The target is a band gap of 4.5 eV, within 0.2 eV. There are 13 crystals that contain hafnium to choose from. Each is calculated in turn with HSE06@PBE in GPAW. The structures used here were relaxed with PBEsol before these calculations were made. The table below gives the mean atomic mass of each candidate, which is already known.

```
candidate	structure	mean atomic mass (u)
HfPbO3	I4/m	87
ZrHfS4	P2_1/c	66
ZrHfGe2O8	P422	45
HfSiO4	P-3m1	45
Hf2Sb2O7	Fd-3m	65
HfSiO4	P-6m2	45
HfSnO4	Cmmm	60
Ca2ZrHfO6	P4/mmm	45
HfWO5	Pmm2	63
HfGeSn2As4	Cm	99
Li8HfO6	R-3	22
Sr2ZrHfO6	P4mm	54
Hf2SiGeO8	Cmmm	49
```

We choose candidates using a trend in earlier results for crystals that contain hafnium. In these, the band gap is mostly smaller when the mean atomic mass is higher.

We start with HfSiO4 (P-3m1), which gives 5.5 eV. The result is above the target. The next choice is Sr2ZrHfO6, with a higher mean atomic mass of 54 u. It gives 5.4 eV. This is too high, so the next candidate has a higher mean atomic mass: HfWO5, with 63 u. It gives 1.2 eV. A straight line through the last two points suggests a mean atomic mass of about 56 u. The candidate left that comes nearest is HfSnO4, with 60 u. It gives 4.2 eV. This search closes without a result. The target is 4.5 eV. The results so far place the wanted mean atomic mass between 54 u and 60 u. No untried candidate has a value there. The best result was 4.2 eV, for HfSnO4.